# A screen of crystals that contain gallium for a chosen maximum zone-centre phonon frequency without LO shift

Using PBE in VASP, we calculate the maximum zone-centre phonon frequency without LO shift of 9 crystals that contain gallium one by one until a value of 692.19 cm⁻¹, within 20.00 cm⁻¹, is found.

Earlier calculations provide the mean nearest-neighbour distance for every candidate. These values are collected below.

```
candidate     structure  mean nearest-neighbour distance (Å)
LiGaTe2           I-42d                               2.6904
GaCd3N            Pm-3m                               2.5190
GaInAsN            Pmm2                               2.2056
GaBiO4           P3_121                               1.8922
AlGa3InSb5         Imm2                               2.7172
GaNi3        Cu3Au type                               2.5348
Ga3InN4            C2/m                               2.1065
Ga2Pb       cubic Laves                               3.0905
GaIn2SbAs2        I-4m2                               2.6460
```

In crystals that contain gallium, as earlier results show, those with a larger mean nearest-neighbour distance mostly have a lower maximum zone-centre phonon frequency without LO shift. The search is directed accordingly.

For GaIn2SbAs2, the first candidate, the maximum zone-centre phonon frequency without LO shift comes out as 219.08 cm⁻¹. Since the result is too low, the next candidate should have a smaller mean nearest-neighbour distance. We choose GaBiO4, with 1.8922 Å, and obtain 696.04 cm⁻¹. This value agrees with the target of 692.19 cm⁻¹ within the tolerance, so this crystal is the one looked for.